**Searching films that contain cobalt for a wanted electron affinity**

Which of 12 films that contain cobalt has an electron affinity of 3.9 eV, within 0.1 eV? We calculate the electron affinity with PBEsol in VASP 6.6.1, one candidate at a time.

The following table collects the mean nearest-neighbour distance of the candidates, as earlier calculations give it.

| candidate | crystal structure | film | mean nearest-neighbour distance (Å) |
|---|---|---|---|
| Li2FeCoO4(010) | C2/m | 5.6 Å | 1.904 |
| NaCo2AgO4(010) | C2/m | 5.7 Å | 1.970 |
| CoPtSeO(11-20) | R3m | 6.1 Å | 1.973 |
| Cs2ScCoBr6(10-10) | P-3m1 | 13.1 Å | 2.806 |
| Y2CoAgBi2(11-20) | R3m | 9.3 Å | 2.696 |
| NbCoPb(110) | half-Heusler | 10.6 Å | 2.496 |
| Ta2CoO6(001) | P4_2/mnm | 4.5 Å | 1.848 |
| ZrCoBi(110) | half-Heusler | 10.9 Å | 2.564 |
| CoIrSi2(100) | P2_1 | 4.6 Å | 2.326 |
| CoMoSi(110) | half-Heusler | 7.8 Å | 2.300 |
| LiCoPO4(100) | I-4 | 11.9 Å | 1.651 |
| AlCoO3(0001) | R-3 | 17.1 Å | 1.838 |

The choice follows a trend from earlier results for films that contain cobalt: those with a larger mean nearest-neighbour distance mostly have a smaller electron affinity.

For CoPtSeO(11-20), the first candidate, the calculated electron affinity is 5.0 eV.

Since the value is too high, we choose CoMoSi(110), with a larger mean nearest-neighbour distance of 2.300 Å. The calculation gives 4.8 eV.

Too high, so we pick a crystal with a larger mean nearest-neighbour distance, namely NbCoPb(110) at 2.496 Å. It yields 4.3 eV.

A linear estimate from the last two results points to a mean nearest-neighbour distance near 2.653 Å. The closest remaining candidate is Y2CoAgBi2(11-20) (2.696 Å), which yields 3.6 eV.

A straight line through the last two results puts the target at a mean nearest-neighbour distance of about 2.610 Å. Among the crystals left, ZrCoBi(110) comes nearest with 2.564 Å, and it gives 3.9 eV.

So the search ends here, with the crystal it looks for.